The formation energy of crystals of space group I-42m and the search for a specified value

The question addressed is which of 10 crystals of space group I-42m reaches a formation energy of -0.1511 eV/atom, within 0.0200 eV/atom. The formation energy is obtained candidate by candidate from PET-MAD-S 1.6 calculations in UPET 0.3.1. Known values of the mean atomic mass are listed for each candidate in the table below.

\begin{tabular}{lr}
\hline
candidate & mean atomic mass (u) \\
\hline
HfZnCu2Se4 & 86 \\
Zn2AlAgS4 & 49 \\
CdAu2GeTe4 & 136 \\
TiZnCu2Se4 & 70 \\
Na2CdSiS4 & 39 \\
Cu2HgSiS4 & 61 \\
ZrZnCu2Se4 & 75 \\
AlCd2AgSe4 & 84 \\
Li2HgPbTe4 & 117 \\
MgZn3Te4 & 91 \\
\hline
\end{tabular}

In earlier results for crystals of space group I-42m, the crystals with a higher mean atomic mass mostly also have a higher formation energy. The search makes use of this.

The first candidate is Zn2AlAgS4, with a calculated formation energy of -0.9666 eV/atom. The value is below the target. A higher mean atomic mass is therefore sought, and CdAu2GeTe4 (136 u) is calculated next, giving -0.1506 eV/atom. This crystal therefore meets the target of -0.1511 eV/atom, and the search concludes after two runs.